The target is a mean nearest-neighbour distance of 2.545 Å for Si5Ge3 (Cm), with a tolerance of 0.010 Å. We vary the share of Si replaced by Sn and calculate each setting with SevenNet-l3i5 in SevenNet. We can run the calculation at 0, 40, 60, 80 and 100 %, and at no other setting.

At 0 %, the first calculation gives 2.388 Å.

Because the first run already sat at the end of the range and came out too low, every remaining setting lies on one side of it. We therefore continued with 60 % and obtained 2.540 Å.

This is within the tolerance, so the search ends here.